**Protocol: finding a chosen minimum direct gap within a set of crystals that contain aluminium**

Out of 10 crystals that contain aluminium we seek one whose minimum direct gap is 2.89 eV to within 0.10 eV, computing the minimum direct gap for one candidate at a time with PBE+D3 in Quantum ESPRESSO 7.5.

The mean nearest-neighbour distance of each candidate is known from earlier calculations and is listed in the table below.

| candidate | mean nearest-neighbour distance (Å) |
|---|---|
| InAlN2 (P3m1) | 1.9576 |
| GaAlSb2 (P-4m2) | 2.6751 |
| GaAlSb2 (P3m1) | 2.6721 |
| Al4P3N (P-43m) | 2.1260 |
| Al4Se3S (P3m1) | 2.4256 |
| AlN (wurtzite) | 1.8954 |
| AlB3P4 (Pmm2) | 1.9171 |
| Al2O3 (R-3c) | 1.8685 |
| AlP (zinc blende) | 2.3716 |
| AlB3N4 (Pmm2) | 1.5011 |

Earlier results for crystals that contain aluminium show that those with a larger mean nearest-neighbour distance mostly have a smaller minimum direct gap. This guides the choice of the next candidate.

Candidate 1 is GaAlSb2 (P-4m2), giving 0.46 eV. The result lies below the target, which points to a smaller mean nearest-neighbour distance. The next candidate is Al4P3N, with 2.1260 Å, and it gives 0.64 eV. The value is too low. We move to a smaller mean nearest-neighbour distance and take AlB3N4 (1.5011 Å), which gives 2.85 eV. The search stops at AlB3N4, whose value of 2.85 eV is close enough to 2.89 eV. It took three runs.